At which strain along [001] under uniaxial stress does the transverse strain of SnPbO3 (cubic perovskite) come to -0.28 %, within 0.06 %? Calculations with CHGNet 0.3.0, carried out in the chgnet package, are used to answer this. Runs are possible at -2, -1, +1 and +2 %, and at no intermediate or other setting.

At -2 %, the first calculation yields 0.60 %.

It is known that a crystal that is stretched in one direction usually shrinks across it. As the value so far is too high, the next setting lies on the side this indicates, and the run at -1 % gives 0.29 %.

Taking the last two runs and assuming a straight line, the target is expected near +0.8 %. The nearest possible setting is +1 %, and it gives -0.27 %.

This is within the tolerance, and the search ends here.